Finding the strain along [010] under uniaxial stress that sets the mean nearest-neighbour distance of Ti2W5 (C2/m)

At which strain along [010] under uniaxial stress does the mean nearest-neighbour distance of Ti2W5 (C2/m) reach 2.696 Å, within 0.001 Å? We answer this with PBEsol calculations in VASP 6.6.1. Calculations exist for -1.6, -0.8, 0, +0.8 and +1.6 % and for no other settings.

The first run, at 0 %, gives 2.699 Å.

The value so far is too high. Since stretching a crystal usually moves its atoms apart, the next setting is -0.8 %. It gives 2.696 Å. That is close enough to 2.696 Å. The search stops after two runs.